We look for a crystal with an effective electron mass of 0.173 mₑ, within 0.010 mₑ. There are 13 crystals that contain cadmium to choose from. Each candidate is calculated on its own, with PBEsol in VASP. Here is the minimum direct gap for each candidate, taken from earlier calculations.

| candidate | structure | minimum direct gap (eV) |
|---|---|---|
| Zn3CdSeS3 | Amm2 | 1.025 |
| Cd2PbS3 | Cc | 2.002 |
| Mg2Cd2TeS3 | P3m1 | 0.333 |
| CsCdF3 | cubic perovskite | 4.336 |
| ZnCdTe2 | Cm | 0.855 |
| KCdCO3F | P-6m2 | 1.872 |
| ZnCd4Se5 | I-4m2 | 0.550 |
| MgCd2S3 | Imm2 | 1.676 |
| Zn2Cd5Se6S | R3m | 0.558 |
| MgZnCd3Te5 | R3m | 0.841 |
| Cd4TeSe3 | Cm | 0.313 |
| GaCd2CuS4 | I-42m | 0.599 |
| K4CdBi2 | R-3m | 0.453 |

This rule holds for crystals that contain cadmium in earlier results: if the minimum direct gap is larger, the effective electron mass is mostly larger too. It guides the search.

The search begins with ZnCd4Se5, which gives 0.056 mₑ. The result is too low. Next comes a crystal with a larger minimum direct gap. We take Zn3CdSeS3 (1.025 eV) and get 0.134 mₑ. The value is below the target. So the next crystal should have a larger minimum direct gap. MgCd2S3 has 1.676 eV, and it gives 0.176 mₑ. This matches the target of 0.173 mₑ. The search ends here.